We want to know the biaxial strain in the (0001) plane at which K5AuAsP (P6_3mc) has a mean nearest-neighbour distance of 2.878 Å, to within 0.001 Å. The runs below were done with LDA in GPAW. Calculations are available only at the following settings: -1.2, 0, +1.2 and +2.4 %.

The search begins with a run at +1.2 %. The result is 2.898 Å. At this point the result is too high. It is known that stretching a crystal usually moves its atoms apart. The search therefore continues with 0 %, and the value becomes 2.888 Å. A straight line through the last two runs reaches the target at about -1.2 %. The nearest setting available is -1.2 %, which gives 2.879 Å. This is within the tolerance, so the search stops here.